The question is at which share of Ga replaced by In the estimated Vickers hardness of AlGa4AsP4 (Cm) reaches 5.89 GPa, to within 0.10 GPa. We answer it by calculation with PET-OMat-S+D3(BJ) in UPET 0.3.1. It is worth stating the constraint explicitly: the only settings available for runs are 0, 25, 50, 75 and 100 %.

At 100 %, the starting point, the result is 4.88 GPa. The first run used a setting at one end of the available range, and its value came out too low. Only settings on one side remain, so the next run uses 50 %. It gives 5.82 GPa. That meets the tolerance, and we can stop after two runs.